In this example, the biaxial strain in the (001) plane is sought at which the maximum zone-centre phonon frequency without LO shift of RuB2 (Pmmn) reaches 654.9 cm⁻¹, within 4.0 cm⁻¹. The question is answered by calculations with MACE-MPA-0 in MACE. Runs are restricted to a fixed set of settings, namely 0, +0.8, +1.6 and +2.4 %.

To begin with, a calculation is made at 0 %. It gives 687.9 cm⁻¹.

A value that is too high was found at the first setting, which lies at the edge of the available range. All remaining candidates are on one side of it. +1.6 % is therefore chosen, and the result is 628.9 cm⁻¹.

A straight line through the last two runs reaches the target at about +0.89 %. The nearest setting available is +0.8 %, where 655.5 cm⁻¹ is obtained.

The target is therefore met within the tolerance, and the search ends here after three runs.